Which biaxial strain in the (0001) plane brings the volume per atom of AlGaIn2O6 (R3) to 10.869 Å³, within 0.020 Å³? Calculations with revPBE, carried out in SIESTA 5.4.2, settle this. Only the settings -3, -2, -1 and 0 % can be computed.

The search starts at 0 %, where the value is 11.307 Å³. The value so far is too high. It is known that stretching a crystal usually gives it more volume. The next setting is therefore −2 %, on the side this points to. It gives 11.019 Å³. By a linear estimate, the target lies at about −3.0 %. The closest setting we can use is −3 %, which gives 10.878 Å³. This lies within the tolerance. The search ends here.

The complete sequence of runs is given in the table that follows. Each row corresponds to one run, in chronological order.

| strain (%) | volume per atom (Å³) |
|---|---|
| 0 | 11.307 |
| −2 | 11.019 |
| −3 | 10.878 |